The aim is to find, among 11 crystals that contain antimony, one with a net spin moment per atom of 0.35 μB, within 0.04 μB. Candidates are calculated one at a time with LDA in GPAW.

Each candidate's density of states near the Fermi level, known from earlier calculations, is given in the following table.

| candidate | structure | DOS within 0.2 eV of the Fermi level (states/eV per atom) |
|---|---|---|
| MnPtSb | half-Heusler | 0.246 |
| FeSbO3 | R3m | 0.663 |
| MnCoSb | half-Heusler | 0.503 |
| LaMn2BiSb | P3m1 | 0.656 |
| MnNiSb | half-Heusler | 0.291 |
| La2CoAuSb4 | P-4m2 | 0.696 |
| MnSiSb2 | P3m1 | 0.557 |
| MnPdSb | half-Heusler | 0.234 |
| Mn2Co4SiSb | R-3m | 0.766 |
| TiFeSb | half-Heusler | 1.522 |
| FeSb | NiAs type | 0.833 |

Among crystals that contain antimony, a higher density of states near the Fermi level has mostly gone with a smaller net spin moment per atom in earlier results. The search uses this as a guide.

The first candidate is MnSiSb2, with a net spin moment per atom of 0.80 μB.

Too high. Next comes FeSb, whose density of states near the Fermi level is higher at 0.833 states/eV per atom, and it gives 0.47 μB.

Since the result is too high, TiFeSb is chosen for its higher density of states near the Fermi level (1.522 states/eV per atom). It gives 0.21 μB.

The search ends without a match. Based on the results so far and the rule guiding the search, the wanted crystal should have a density of states near the Fermi level between 0.833 states/eV per atom and 1.522 states/eV per atom, but none of the untried candidates falls in that range. The closest result was that of FeSb, at 0.47 μB.